**Finding the biaxial strain in the (0001) plane that gives GaInSbP (P3m1) a chosen density**

At which biaxial strain in the (0001) plane does the density of GaInSbP (P3m1) reach 4.874 g/cm³, to within 0.010 g/cm³? We answer this with PBE calculations in VASP. Only the settings -1.6, -0.8, 0, +0.8 and +1.6 % are available for runs.

At 0 %, the first result is 4.941 g/cm³.

Our value is too high. It is known that stretching a crystal usually lowers its density. Following that, we try +0.8 % and obtain 4.880 g/cm³.

This meets the target of 4.874 g/cm³ within the tolerance, so no further runs are needed. In total the search took two runs.